## A survey of crystals that contain magnesium for a target band gap

Calculations with GPAW, using GLLB-SC, are performed candidate by candidate in order to find which of 17 crystals that contain magnesium has a band gap of 3.1 eV, within 0.3 eV. Before these calculations, the structures were relaxed using PBE.

The table below gives the mean atomic mass of each candidate, which is known in advance.

| candidate | mean atomic mass (u) |
|---|---|
| Li2MgPbP2O8 (P-3) | 31.09 |
| MgZn3O4 (Amm2) | 35.56 |
| MgCdTeS (Cm) | 74.09 |
| MgSiP2 (I-42d) | 28.58 |
| MgZn2HgS4 (P3m1) | 60.49 |
| MgCd2Se3 (P6_3mc) | 81.01 |
| MgCdSeS (P3m1) | 61.94 |
| KMgF3 (cubic perovskite) | 24.08 |
| MgZnSi2N4 (P2_1) | 25.24 |
| SrMgTeSe (R3m) | 79.62 |
| Mg2Zn3Hg3S8 (P3m1) | 68.94 |
| Mg2SnO4 (spinel) | 33.05 |
| MgV2O6 (C2/m) | 24.69 |
| MgBeCd2Te4 (Cm) | 96.07 |
| BaSrCaMgSi2O8 (P3m1) | 33.82 |
| CaMg2Sb2 (P-3m1) | 66.44 |
| MgCl2 (rutile) | 31.74 |

Earlier results for crystals that contain magnesium show that those with a higher mean atomic mass mostly have a smaller band gap, and this guides the choice of candidate.

The calculation for MgCdTeS, the first candidate, yields 2.6 eV. To raise the result, a candidate with a lower mean atomic mass is needed, and Mg2Zn3Hg3S8 (68.94 u) is calculated next, giving 1.3 eV. The calculation for Mg2Zn3Hg3S8 runs counter to the rule of thumb and takes the result further from the target. Clearly, the mean atomic mass is not the whole story, and the search continues. Being too low, the result points towards a lower mean atomic mass. The choice falls on MgCdSeS (61.94 u), which gives 3.1 eV. The target of 3.1 eV is matched to within the tolerance, and the search among the crystals stops here.